This part of the report searches 9 films that contain oxygen for one with a minimum direct gap of 2.2 eV, within 0.1 eV, and the minimum direct gap of each candidate is calculated in turn with r2SCAN in the unnamed code.

The following table summarises the mean nearest-neighbour distance of each candidate as known from earlier calculations.

```
candidate	crystal structure	film	mean nearest-neighbour distance (Å)
CaZnO2(11-20)	R-3m	4.8 Å	2.1150
GeO2(001)	P4_12_12	18.0 Å	1.7285
Ca2PtO4(100)	Pbam	5.7 Å	2.0685
Zn2SiO4(010)	Pbam	14.0 Å	1.8340
YTaO4(110)	C2/c	9.5 Å	1.9531
Li2SiO3(110)	Cmc2_1	4.6 Å	1.6673
TiO2(001)	I4_1/amd	14.3 Å	1.9316
KCaCO3F(11-20)	P-6m2	5.2 Å	1.7721
ScInCdO4(11-20)	R3m	5.2 Å	2.0431
```

Previous results for films that contain oxygen reveal a tendency for a larger mean nearest-neighbour distance to accompany a smaller minimum direct gap, and the candidates were chosen with this in mind. The first candidate is Ca2PtO4(100), whose minimum direct gap comes out as 0.8 eV. This is too low, so the next candidate should have a smaller mean nearest-neighbour distance: TiO2(001), with a mean nearest-neighbour distance of 1.9316 Å, which gives 2.1 eV. As this falls within the allowed deviation from 2.2 eV, this crystal is the one that was sought, and the search stopped here.